Here the candidates are 9 films with (110) faces, and the target is a maximum atomic spin moment of 3.46 μB within 0.10 μB. We compute it with PBE in Quantum ESPRESSO for one crystal at a time. Earlier calculations give the density of states near the Fermi level of each candidate, as listed in the table below.

\begin{tabular}{lrrr}
\hline
candidate & crystal structure & film & DOS within 0.2 eV of the Fermi level (states/eV per atom) \\
\hline
Mn2ZnAl(110) & P4/mmm & 5.8 Å & 0.74 \\
ZrTiCu2(110) & P4/mmm & 6.7 Å & 1.34 \\
FeNi2(110) & I4/mmm & 5.3 Å & 1.19 \\
Ni3Pt2Si(110) & – & 12 Å, Si at the surface & 1.14 \\
FeRh(110) & CsCl type & 8.5 Å & 0.78 \\
MnSb4(110) & – & 8 Å, Sb at the surface & 0.54 \\
MnAl2Cu(110) & P4/mmm & 6.0 Å & 0.51 \\
NiCu(110) & C2/m & 9.6 Å & 1.24 \\
Fe3Co(110) & Fm-3m & 4.0 Å & 0.81 \\
\hline
\end{tabular}

Earlier results for films with (110) faces show that those with a higher density of states near the Fermi level mostly have a smaller maximum atomic spin moment. We use this to decide which candidate to try next. The first calculation, for Mn2ZnAl(110), gives 3.31 μB. With the value too low, the next choice is MnSb4(110), which has a lower density of states near the Fermi level of 0.54 states/eV per atom and gives 3.45 μB. This is the crystal that meets the target of 3.46 μB, so the search is complete.